**ErAl2 (cubic Laves): setting the mean nearest-neighbour distance by biaxial strain in the (001) plane**

At which biaxial strain in the (001) plane does the mean nearest-neighbour distance of ErAl2 (cubic Laves) reach 2.9082 Å, within 0.0007 Å? We answer this with SevenNet-0 calculations in SevenNet 0.13.0. Only the settings 0, +0.8, +1.6 and +2.4 % are available for runs.

The first run, at +0.8 %, gives 2.9166 Å. Too high, but one run alone gives no direction. A second run at +1.6 % gives 2.9117 Å. A straight line through the last two runs reaches the target at about +2.17 %. The nearest available setting is +2.4 %, which gives 2.9086 Å. The result lies within the tolerance, and the search ends after three runs.